The aim is to find the biaxial strain in the (010) plane that brings the mean nearest-neighbour distance of NiGe (Pnma) to 2.3242 Å, with a tolerance of 0.0005 Å. Runs were done with PET-OMAD-S in UPET. The available settings are limited to -1, 0, +1 and +2 %.

Starting at 0 %, the result is 2.3260 Å.

The value so far is too high. Since stretching a crystal usually moves its atoms apart, the next run uses -1 %, which gives 2.3242 Å.

That lies within the tolerance, and no further runs were needed.